## Search over biaxial strain in the (001) plane for a target mean nearest-neighbour distance in Pt2Si (I4/mmm)

The aim is to find the biaxial strain in the (001) plane that brings the mean nearest-neighbour distance of Pt2Si (I4/mmm) to 2.460 Å, within 0.001 Å. We answer this with PBEsol in the unnamed code. The available settings are limited to -1, -0.5, 0, +0.5 and +1 %.

We start at +1 % and obtain 2.468 Å.

So far the result is too high. From physics, stretching a crystal usually moves its atoms apart. This points to +0.5 %, and the run gives 2.466 Å.

From a straight line through the two most recent runs, the target lies at roughly -1.00 %. At -1 %, the closest available setting, we find 2.458 Å.

A straight line through the last two runs reaches the target at about -0.63 %. The nearest available setting is -0.5 %, which gives 2.461 Å.

The search therefore ends after four runs, since the result falls within the tolerance.